Using PBEsol in the unnamed plane-wave code, the density of Ga5SbAs4 (Cm) is calculated at several values of the strain along [010] under uniaxial stress until it comes to 5.301 g/cm³, within 0.006 g/cm³. The available settings are -1.5, 0, +1.5 and +3 %. Runs at other values are not possible.

At 0 % the result is 5.383 g/cm³. The value so far is too high. Since stretching a crystal usually lowers its density, the next setting should lie on the side that corrects this, so the next run uses +1.5 %. It gives 5.341 g/cm³.

From the last two results, a straight line meets the target at roughly +2.9 %. The run at +3 %, the closest available, gives 5.301 g/cm³. Since this lies within the tolerance, the setting is accepted and the search ends.